Find which of 14 crystals of 5 elements has a band gap within 0.100 eV of 2.275 eV. Each candidate is calculated in turn, using PBE in GPAW. Structural relaxation had been carried out beforehand with PBEsol. The table gives the known mean atomic mass of each candidate.

| candidate | structure | mean atomic mass (u) |
|---|---|---|
| Zn2Be2Te2SeS | P3m1 | 64.38 |
| ZrHfTiSiO8 | Imm2 | 39.47 |
| MnFePb4Te2Se4 | P3m1 | 125.89 |
| SrTiSnPbO6 | P4mm | 55.74 |
| AlGaAg2Te2Se2 | C2 | 90.70 |
| Zn7CdTe4Se2S2 | Pm | 81.41 |
| TaNbVCN2 | Pm | 60.80 |
| Cd4Si2GeSnN8 | P1 | 50.58 |
| CaHf2ZnO4F4 | Cm | 50.20 |
| Ga4In2Sb4AsP | P3m1 | 91.79 |
| Ca2MgSb2H4O10 | P-1 | 26.95 |
| Ga2Sb2Te4SeS | Imm2 | 100.44 |
| HfSiGeSnO8 | Imm2 | 43.83 |
| Y4Al2Si4SnPb | P-1 | 70.65 |

In earlier results for crystals of 5 elements, the mean atomic mass and band gap mostly move in opposite directions, a higher mean atomic mass going with a smaller band gap. This shapes the choice.

First, Ca2MgSb2H4O10: 2.825 eV.

Too high. We therefore take ZrHfTiSiO8, whose mean atomic mass is higher (39.47 u), and obtain 2.301 eV.

That is close enough to the target, so this crystal is the answer.